## Finding the biaxial strain in the (0001) plane at which HfV5CN5 (P3m1) reaches a set density of states near the Fermi level

Sought is the biaxial strain in the (0001) plane that brings the density of states near the Fermi level of HfV5CN5 (P3m1) to 0.597 states/eV per atom, to within 0.007 states/eV per atom, as calculated with LAK in VASP 6.6.1. The crystal structures were relaxed beforehand with another method, r2SCAN. Runs can be done only at -3.6, -2.4, -1.2 and 0 %.

The first run, at -2.4 %, gives 0.556 states/eV per atom. Too low so far. A second run at -1.2 %, needed to see the direction, gives 0.602 states/eV per atom. That result is close enough to the target of 0.597 states/eV per atom, and the search stops after two runs.